The aim is the share of O replaced by Se giving BaO (rock salt) a volume per atom of 25.2 Å³, within 0.7 Å³, found by PBEsol calculations in Quantum ESPRESSO. The runs are restricted to 0, 25, 50, 75 and 100 %.

The search starts at 100 %, with 35.3 Å³. A value above the target at the outermost setting leaves settings on one side only. The next, 75 %, yields 32.5 Å³.

A straight line through the last two runs reaches the target at about 10 %, and the nearest available setting, 0 %, gives 20.9 Å³. A linear estimate places the target at about 28 %. The run at the nearest setting, 25 %, yields 25.4 Å³. This is within the tolerance of the target, and the search ends.